**Locating a wanted mean nearest-neighbour distance among crystals of three elements**

Calculations with r2SCAN in VASP 6.6.1 search 14 crystals of three elements for a mean nearest-neighbour distance of 2.1692 Å, within 0.0500 Å, one candidate at a time.

Each candidate's mean atomic mass is known in advance, as the following table shows.

```
candidate  structure  mean atomic mass (u)
B5Sb3As2        Imm2                 56.92
GePb2O6         C222                 64.78
BaPtS3      P6_3/mmc                 85.72
MgCu7O8           Cm                 37.32
NaLiSe2        P-6m2                 46.97
K3ScCl6        Fm-3m                 37.50
FeCo2Se4        C2/m                 69.94
BaMg2Bi2       P-3m1                120.78
In2Ag9Au        Cmmm                116.45
MgSiO3            Cm                 20.08
ZnNiS4        P2_1/c                 42.05
LaTeCl        P4/nmm                100.65
Zn2CdO3         P3m1                 48.53
SnSiO4            Cc                 35.13
```

For crystals of three elements, earlier results link a higher mean atomic mass to a larger mean nearest-neighbour distance in most cases, and the search relies on this link.

The first candidate is In2Ag9Au, and its mean nearest-neighbour distance is 2.9046 Å. To bring the result down, the next candidate is FeCo2Se4, whose mean atomic mass of 69.94 u is lower. It gives 2.3919 Å. The last two results, joined by a straight line, reach the target at a mean atomic mass of about 49.74 u. Next comes Zn2CdO3, the closest left at 48.53 u, which gives 1.9966 Å. A straight line through the last two results puts the target at a mean atomic mass of about 57.88 u. Of the candidates left, B5Sb3As2 comes nearest with 56.92 u, and it gives 2.1421 Å. This crystal fits the target of 2.1692 Å, and the search concludes after four runs in total.